For PtSnS4 (P2/m), the aim is to find the pressure at which the mean nearest-neighbour distance comes to 2.435 Å, within 0.001 Å, using vdW-DF-cx calculations in SIESTA. Within this work, runs are possible at 0, 1, 2 and 4 GPa and at no other settings.

At 0 GPa, the first run yields 2.442 Å. It is known that pressure usually brings the atoms closer together. With the present value too high, the next run therefore uses 2 GPa, which yields 2.435 Å. With this value inside the tolerance, the search is complete after two runs.